The goal is a lattice parameter c of 46.6751 Å for GeSn5C4 (R3m), within 0.0500 Å. We vary the pressure and calculate with AM05 in SIESTA 5.4.2. Calculations are available only at 0, 2.5, 5 and 10 GPa.

The first run, at 0 GPa, gives 51.0525 Å. So far the value is too high. The next setting is 2.5 GPa, chosen because pressure usually shortens the lattice parameters. It gives 46.6840 Å. The tolerance is met, and the search ends here.